This search uses PET-OMAD-S in UPET to find the biaxial strain in the (001) plane at which CuIr2 (I4/mcm) reaches a strain normal to the plane of 1.342 % within 0.200 %. Keep in mind that the search is limited to the settings -2, -1, +1 and +2 %, because runs can only be carried out at these.

The first run, at -1 %, gives 0.951 %. The result so far is too low. Since a crystal that is stretched in a plane usually gets thinner across it, the next setting should lie on the side that corrects this, so we ran -2 %, which gave 1.983 %. The target of 1.342 % falls between the results of the neighbouring settings -2 % and -1 %. Because neither result is within the tolerance and there is nothing in between to try, the search ends here. The closest result, 0.951 %, comes from -1 %. A straight-line estimate between the two gives about -1.4 %.